Which strain along [010] under uniaxial stress brings the band gap of W3MoSe8 (Pmm2) to 0.93 eV, within 0.01 eV, was established by successive PBE+D3(BJ) calculations with VASP. Only the settings -3, -1.5, 0, +1.5 and +3 % can be examined, as the runs are restricted to these values.

A first run at 0 % produces 0.81 eV. This is too low, and a single run does not show in which direction to move, so a second calculation is made at +3 %. It gives 0.96 eV. Since the target falls between the values obtained at 0 % and +3 %, the setting +1.5 % is tried next, yielding 0.89 eV. No available setting meets the target of 0.93 eV within the tolerance. It falls between the results of the adjacent settings +1.5 % and +3 %, of which +3 % comes closest with 0.96 eV. Linear interpolation between them places the target at roughly +2.4 %.

All runs mentioned in the preceding account are summarized below in their original order.

```
strain (%),band gap (eV)
0,0.81
3,0.96
1.5,0.89
```